Here are 11 films with (10-10) faces. We want one whose surface energy comes to 0.991 J/m², within 0.100 J/m². Candidates are calculated one after another with LDA in CP2K.

The following table shows the mean nearest-neighbour distance of each candidate. These values come from earlier calculations.

| candidate | crystal structure | film | mean nearest-neighbour distance (Å) |
|---|---|---|---|
| VMoN2(10-10) | P-3m1 | 4.9 Å | 2.00 |
| SiC(10-10) | NiAs type | 7.4 Å | 1.96 |
| Zr(10-10) | hcp | 11.0 Å | 3.07 |
| AlP(10-10) | wurtzite | 13.4 Å | 2.31 |
| Y(10-10) | hcp | 9.3 Å | 3.37 |
| ZnS(10-10) | P6_3mc | 7.7 Å | 2.20 |
| InN(10-10) | wurtzite | 9.2 Å | 2.08 |
| Cs2ZrF6(10-10) | P-3m1 | 10.7 Å | 2.20 |
| RbC8(10-10) | P6/mmm | 12.9 Å | 1.60 |
| CdS(10-10) | NiAs type | 13.2 Å | 2.67 |
| CoSn(10-10) | P6/mmm | 15.1 Å | 2.53 |

Earlier results for films with (10-10) faces show a pattern. Those with a larger mean nearest-neighbour distance mostly have a lower surface energy. That helps steer the search.

The first candidate is InN(10-10). Its surface energy comes out at 1.492 J/m². This is above the target. A candidate with a larger mean nearest-neighbour distance should help, and AlP(10-10) has one, at 2.31 Å. Its result is 0.981 J/m². The result falls within the tolerance. This is the crystal the search set out to find.